The strain along [001] under uniaxial stress at which BaSrZr2O6 (Pmm2) reaches a chosen volume per atom

Using PBEsol in VASP, I searched for the strain along [001] under uniaxial stress at which the volume per atom of BaSrZr2O6 (Pmm2) equals 14.40 Å³, within a tolerance of 0.02 Å³. Please keep in mind that the runs are restricted to -3, -1.5, 0, +1.5 and +3 %.

A first run at +1.5 % gave a value of 14.51 Å³. With the result too high, I relied on the fact that stretching a crystal usually gives it more volume. That points towards 0 %, which gave 14.40 Å³. With 14.40 Å³ at 0 %, the target of 14.40 Å³ is met, after two runs.